Determination of the pressure that yields a prescribed minimum direct gap in AlP (wurtzite)

The pressure at which the minimum direct gap of AlP (wurtzite) reaches 2.397 eV, within 0.007 eV, is sought here by calculations with PBEsol in VASP 6.6.1. The settings considered here are restricted to 0, 1, 2, 3 and 4 GPa.

The first run, at 0 GPa, yields 2.329 eV.

The first calculation used the setting at one end of the range and gave a value below the target. The search was accordingly restricted to the remaining side, where 2 GPa yielded 2.401 eV.

The target is thus reached within the tolerance, and the search was completed after two runs.

By interpolation between the runs, the target of exactly 2.397 eV is placed at about 1.89 GPa.